We search 13 films with (110) faces for an ionisation energy of 6.149 eV, within 0.100 eV. The calculations use r2SCAN in GPAW 26.7.0. One candidate is done at a time. We start from known values. Earlier calculations give the following band gap for the candidates:

```
candidate	crystal structure	film	band gap (eV)
NaBr(110)	rock salt	6.3 Å	4.19
GaCuTe2(110)	I-42d	8.5 Å	1.13
InAs(110)	zinc blende	6.6 Å	0.72
Cs2NaInCl6(110)	Fm-3m	11.1 Å	3.56
AlP(110)	zinc blende	11.6 Å	1.63
AgGaS2(110)	I-42d	8.0 Å	2.14
LiCl(110)	rock salt	3.6 Å	5.97
TaAlO4(110)	I4_1md	9.2 Å	3.56
Ga2GeS(110)	I-42d	7.9 Å	1.24
Ba2CaMoO6(110)	Fm-3m	5.9 Å	2.83
YN(110)	rock salt	8.6 Å	0.19
NaI(110)	rock salt	9.1 Å	3.99
TiRhAs(110)	–	8 Å, As at the surface	0.15
```

For films with (110) faces, a larger band gap mostly goes with a higher ionisation energy. We use this to pick the next candidate. The search begins with AlP(110), whose ionisation energy is 5.971 eV. The value falls short. The choice moves to a larger band gap: Ba2CaMoO6(110), at 2.83 eV. It gives 4.881 eV. With Ba2CaMoO6(110) the result got worse, not better. So the band gap is not the whole story. The search continues. Since the result is too low, the next candidate has a larger band gap. This is NaBr(110), with 4.19 eV. Its result: 6.053 eV. The result is within the tolerance. The search ends with this crystal.